The aim is a substitution energy of 1.281 eV, within 0.200 eV, among 12 point defects in crystals that contain silicon. Each candidate gets its own PBEsol calculation in VASP.

Changes in volume per atom for each candidate, from earlier calculations:

| candidate | crystal structure | defect | change in volume (%) |
|---|---|---|---|
| BaSrSi4 | P2/m | La-doped, cell of 24 atoms | -2.9 |
| LiSiNO | Pca2_1 | Ag-doped, cell of 32 atoms | 3.2 |
| Ta5Si3 | P6_3/mcm | Mo-doped, cell of 32 atoms | -0.6 |
| TaNbSi2 | Pmm2 | W-doped, cell of 32 atoms | -0.3 |
| Si5GeC6 | P3m1 | B-doped, cell of 48 atoms | 0.9 |
| WMoSi4 | I4_1/amd | Cr-doped, cell of 24 atoms | -1.3 |
| Be2Si2As3P | Pm | Sb-doped, cell of 32 atoms | 2.4 |
| HfTi3Si8 | Amm2 | Ga-doped, cell of 36 atoms | 0.5 |
| Si3Ge2Sn | P3m1 | As-doped, cell of 36 atoms | 0.4 |
| SiSn | P3m1 | Ge-doped, cell of 24 atoms | 0.7 |
| Si3Ge5 | P-43m | Bi-doped, cell of 32 atoms | 1.8 |
| Ni2SiO4 | spinel | Sb-doped, cell of 28 atoms | 5.4 |

For point defects in crystals that contain silicon, past results show a larger change in volume per atom usually together with a higher substitution energy. Candidates are picked accordingly.

For Ga-doped HfTi3Si8, the first candidate, the calculated substitution energy is 0.090 eV.

Too low. Next is Bi-doped Si3Ge5, which has a larger change in volume per atom (1.8 %), giving 1.372 eV.

That meets the target: Bi-doped Si3Ge5 comes out at 1.372 eV. Total: two runs.